We look for the biaxial strain in the (0001) plane that brings the band gap of AlBiO3 (R3m) to 2.11 eV, within 0.01 eV, using LDA calculations in SIESTA. Each candidate setting must come from this list: -2.4, -1.2, 0, +1.2 and +2.4 %.

The first run, at +2.4 %, gives 2.04 eV. The search starts at an extreme setting, and the value there is too low. That leaves only one direction to go. Setting 0 % comes next and yields 2.11 eV. That meets the target of 2.11 eV within the tolerance, so no further runs are needed.